This entry identifies which of 12 crystals of space group P-3m1 has a Debye temperature of 432.9 K, within 10.0 K. It calculates the Debye temperature for one candidate at a time with PET-OMAD-S in UPET 0.3.1.

Earlier calculations give the mean nearest-neighbour distance of each candidate, as the following table lists.

```
candidate  mean nearest-neighbour distance (Å)
GaIn2N3                                 2.2349
Y3AgIr2                                 2.9487
CdPb2Se3                                2.9350
Sc3AgIr2                                2.7878
Al3CoIr2                                2.5144
ScAl2Ni3                                2.4957
Ti3RuOs2                                2.6436
La2S3                                   2.8547
CaAl2Ga2                                2.6759
PdPtTe2                                 2.7885
Y3MgTl2                                 3.1448
Ti4W5                                   2.6490
```

In earlier results for crystals of space group P-3m1, the Debye temperature is mostly lower when the mean nearest-neighbour distance is larger. The candidates are chosen with this in mind. Al3CoIr2 comes first and gives 421.7 K. The value is too low, so ScAl2Ni3, with a smaller mean nearest-neighbour distance of 2.4957 Å, comes next and gives 430.6 K. This matches the target of 432.9 K, and the search ends after two runs.